# Biaxial strain in the (100) plane needed for a chosen mean nearest-neighbour distance in SiSn3 (P-4m2)

Question: at which biaxial strain in the (100) plane does the mean nearest-neighbour distance of SiSn3 (P-4m2) reach 2.626 Å, within 0.002 Å? We answer this with PET-OMAD-S calculations in UPET 0.3.1. The list of possible settings is fixed: -4.5, -3, -1.5 and 0 %. Runs at other settings are not possible.

At 0 %, the first calculation gives 2.672 Å. The search stands at a value that is too high. It is known that stretching a crystal usually moves its atoms apart. Following that, the next setting is −1.5 %. It gives 2.654 Å. A straight line through the last two runs reaches the target at about −3.8 %. The nearest available setting is −4.5 %, which gives 2.627 Å. This value is close enough to the target of 2.626 Å. The search took three runs.